Finding a crystal with a chosen formation energy among crystals of space group Cm

Target: formation energy of -1.029 eV/atom ± 0.080 eV/atom among 10 crystals of space group Cm. Candidates are calculated one by one with rSCAN in VASP.

Known volumes per atom of the candidates, from earlier calculations:

| candidate | volume per atom (Å³) |
|---|---|
| Al4As3P | 22.216 |
| WMoSbAsP2 | 17.043 |
| In4As3P | 27.741 |
| Ta3BiN4O4 | 14.193 |
| AlBN2 | 8.065 |
| WMoSb2P2 | 18.129 |
| Ta3SbN4O4 | 13.528 |
| MgTaVO6 | 11.593 |
| Ta3NbN4O4 | 13.564 |
| Ga4As3P | 22.114 |

Earlier results for crystals of space group Cm show that those with a larger volume per atom mostly have a higher formation energy. This guides the choice of the next candidate.

1. The search starts at Ta3SbN4O4, which gives a formation energy of -1.740 eV/atom.
2. Too low. WMoSb2P2, whose volume per atom is 18.129 Å³, is larger in volume per atom and gives -0.075 eV/atom.
3. A linear estimate puts the target at a volume per atom of about 15.493 Å³. Ta3BiN4O4 comes nearest with 14.193 Å³ and yields -1.527 eV/atom.
4. Linear estimate: target near volume per atom 15.543 Å³. WMoSbAsP2, at 17.043 Å³, is closest among those left and gives -0.138 eV/atom.

Outcome of the search: no match. By the guiding rule and the data, the wanted volume per atom lies between 14.193 Å³ and 17.043 Å³, and no untried candidate has a value between these two. Runs made: four runs. Closest value: -1.527 eV/atom, for Ta3BiN4O4.